Matching a target effective electron mass within crystals of space group Pm

This search covered 10 crystals of space group Pm and sought an effective electron mass of 0.212 mₑ, within 0.020 mₑ. Each candidate was calculated individually with PBE using Quantum ESPRESSO 7.5.

The following table lists the candidates together with their minimum direct gap, taken from earlier calculations.

| candidate | minimum direct gap (eV) |
|---|---|
| La2YScO6 | 3.630 |
| BaZn4Pb7S12 | 1.610 |
| AlGa5As3P3 | 0.955 |
| ZrSiGe3SnN8 | 1.418 |
| SiGeSn2O8 | 1.213 |
| Si2Ge3SnN8 | 2.100 |
| BaCa7Zn4S12 | 2.325 |
| ZrTi3O8 | 3.091 |
| SiGe3Sn2N8 | 1.229 |
| Ga8As7P | 0.299 |

The selection relied on a trend observed earlier for crystals of space group Pm: where the minimum direct gap was larger, the effective electron mass was mostly larger as well.

First, 0.298 mₑ was obtained for BaZn4Pb7S12. The result exceeded the target, so a candidate with a smaller minimum direct gap was calculated next. For ZrSiGe3SnN8, with 1.418 eV, the result was 0.295 mₑ. Since the value exceeded the target, the next candidate was chosen with a smaller minimum direct gap. The calculation for SiGe3Sn2N8 (1.229 eV) yielded 0.220 mₑ. This value fell within the tolerance, so the crystal was accepted and the search was concluded.